Selecting among crystals that contain selenium by volume per atom

Among 11 crystals that contain selenium, we seek one whose volume per atom is 23.445 Å³ within 0.500 Å³, calculating candidates one by one with PET-OMAD-S in UPET 0.3.1.

The table gives the known mean atomic mass of every candidate.

| candidate | structure | mean atomic mass (u) |
|---|---|---|
| W2SeO9 | Cmmm | 49.22 |
| Mg6TeSe5 | R3 | 55.69 |
| BaCuSeF | P4/nmm | 74.71 |
| AlGaAg2Se2S2 | P-4 | 66.81 |
| CdPbSe2 | R-3m | 119.39 |
| Mg8TeSe4S3 | R-3m | 45.88 |
| Cs3KNa4Se4 | P-43m | 70.47 |
| AlAgSiTeSe3 | P1 | 75.35 |
| HgPbSe2 | P3m1 | 141.43 |
| Ga2In2Te3Se | Fmm2 | 103.86 |
| Sc2GeTe3Se | Imm2 | 89.19 |

Within crystals that contain selenium, those with a higher mean atomic mass have mostly shown a larger volume per atom in earlier results, and the selection follows this rule.

1. Calculation starts with Cs3KNa4Se4, whose volume per atom comes out at 36.897 Å³.
2. With the result above the target, the search moves to a lower mean atomic mass and takes W2SeO9 (49.22 u), which gives 13.992 Å³.
3. A linear estimate from the last two results places the target near a mean atomic mass of 57.99 u. The closest remaining candidate is Mg6TeSe5 (55.69 u), which yields 27.242 Å³.

At this point the search is closed without a result. Its guiding rule and the values obtained so far require mean atomic mass between 49.22 u and 55.69 u. The untried candidates all lie outside this window. The nearest computed value was Mg6TeSe5's, at 27.242 Å³.